This search goes through 12 crystals of two elements until one reaches a density of states near the Fermi level of 0.386 states/eV per atom within 0.020 states/eV per atom. Calculations use optB88-vdW in CP2K 2026.2, one candidate at a time. Structures come from an earlier relaxation with PBE.

The candidates and their known mean atomic masses are listed here.

| candidate | mean atomic mass (u) |
|---|---|
| MoSi2 (I4/mmm) | 51 |
| Ti5Te4 (I4/m) | 83 |
| NbN (NiAs type) | 53 |
| ZrN (rock salt) | 53 |
| TiSi (Pnma) | 38 |
| AlIn2 (I4/mmm) | 86 |
| VSi2 (I4/mmm) | 36 |
| PtSb2 (P-3m1) | 146 |
| NbNi3 (I4/mmm) | 67 |
| CaSi (Cmcm) | 34 |
| TiGe2 (Fddd) | 64 |
| Ge3C (P6_3mc) | 57 |

For crystals of two elements, earlier results link a higher mean atomic mass to a higher density of states near the Fermi level in most cases. This trend guides which candidate is tried next.

1. First, NbNi3 is calculated, giving a density of states near the Fermi level of 0.437 states/eV per atom.
2. Since the value is too high, we choose Ge3C, whose mean atomic mass is lower at 57 u. The result is 0.169 states/eV per atom.
3. The last two results, on a straight line, reach the target at a mean atomic mass of about 65 u. We take TiGe2 (64 u), the nearest remaining, and get 0.373 states/eV per atom.

This crystal matches the target of 0.386 states/eV per atom, and the search ends after three runs.